# Finding a target electron affinity within films with (001) faces

Here 10 films with (001) faces are searched for an electron affinity of 3.0 eV, within 0.1 eV. WC runs in GPAW take them one after another. These calculations used structures already relaxed with PBEsol.

Candidates and their band gap, from earlier calculations:

```
candidate      crystal structure                     film  band gap (eV)
GaCl2(001)                  Pnna                    9.5 Å            3.8
AgAsO2(001)                   C2                    6.3 Å            2.2
Sc2AlN3(001)                Immm                   18.3 Å            0.6
KF(001)                rock salt                   16.0 Å            5.4
HfO2(001)                 rutile                    8.0 Å            3.3
Sn2PbSe3(001)                  –   9 Å, Sn at the surface            0.2
PbSe(001)                      –   9 Å, Pb at the surface            0.6
SiO2(001)               P4_12_12                    8.8 Å            3.7
Sc3Al2N5(001)                  –  11 Å, Al at the surface            0.2
SnO2(001)                 rutile                    8.0 Å            0.6
```

The choice rests on earlier results for films with (001) faces. There, the electron affinity is mostly smaller where the band gap is larger.

A first run on Sn2PbSe3(001) returns an electron affinity of 4.1 eV.

To bring the value down, the next candidate has a larger band gap: AgAsO2(001) (2.2 eV). It returns 2.9 eV.

That matches 3.0 eV within the tolerance, so this is the crystal.